Target: a volume per atom of 14.042 Å³ for Ir (fcc), within 0.009 Å³. Setting: strain along [110] under uniaxial stress. Method: rMS-RPBEl in VASP 6.6.1. Runs can be done only at -0.8, 0, +0.8 and +1.6 %, and at no other settings.

The first run, at 0 %, gives 13.985 Å³.

The value so far is too low. Since stretching a crystal usually gives it more volume, the next run uses +0.8 %, which gives 14.047 Å³. With 14.047 Å³ at +0.8 %, the target of 14.042 Å³ is met, after two runs.